The goal is a density of 5.4 g/cm³, to within 0.3 g/cm³, among 11 crystals of two elements. Candidates are calculated one after another with PBE in VASP.

The mean atomic mass of each candidate is already known:

| candidate | structure | mean atomic mass (u) |
|---|---|---|
| TiAl3 | F-43m | 32 |
| AlN | P4/nmm | 20 |
| Cs2Cu | I4/mmm | 110 |
| PdS | P4_2/m | 69 |
| CsAg | WC type | 120 |
| Fe5Pt | P3m1 | 79 |
| Si4P | Pm-3m | 29 |
| Be2H3 | P4/mmm | 4 |
| AlP | P6_3/mmc | 29 |
| Ni3Si | Fmm2 | 51 |
| Pd2C | antifluorite | 75 |

Earlier results for crystals of two elements show that those with a higher mean atomic mass mostly have a higher density. This guides the choice of candidates. The first candidate is AlN, with a density of 2.0 g/cm³. Below the target. Next is Ni3Si, whose mean atomic mass is higher at 51 u, with a result of 7.7 g/cm³. A straight line through the last two results puts the target at a mean atomic mass of about 38 u. Nearest among the rest is TiAl3 (32 u), which gives 2.5 g/cm³. The search stops here. To reach the target of 5.4 g/cm³, the crystal should have a mean atomic mass between 32 u and 51 u. No untried candidate lies in this window. The nearest value came from Ni3Si: 7.7 g/cm³.